The task is to find, among 12 crystals that contain aluminium, a crystal with a density of 7.67 g/cm³. The tolerance is 0.20 g/cm³. The calculations use PBE in VASP, one candidate at a time.

The following table gives one known value per candidate, the mean atomic mass.

```
candidate     structure  mean atomic mass (u)
Al4Co3Ru          Im-3m                 48.22
Ti2Al5Ni3        P4/mmm                 40.67
MgAlPS4             I-4                 30.07
Al3InN4          I4/mmm                 31.47
TiAl3              Cmmm                 32.20
ScAlN2            P-3m1                 24.99
Al2Cl      antifluorite                 29.80
Al7Cu             P-43m                 31.55
Al2ClF             Cmmm                 27.10
Y2AlN3             P321                 41.14
Al4Cd             F-43m                 44.07
AlRu          NiAs type                 64.03
```

Within crystals that contain aluminium, crystals with a higher mean atomic mass mostly show a higher density. This comes from earlier results. It guides which candidate we try.

The first candidate is Y2AlN3. Its density comes out at 4.73 g/cm³. The value is too low. We therefore choose a crystal with a higher mean atomic mass. That crystal is Al4Co3Ru, with 48.22 u. It gives 6.60 g/cm³. The result is too low. The search moves to a higher mean atomic mass. The next candidate is AlRu, at 64.03 u. It yields 7.53 g/cm³. This crystal meets the target within the tolerance. No further candidates are needed.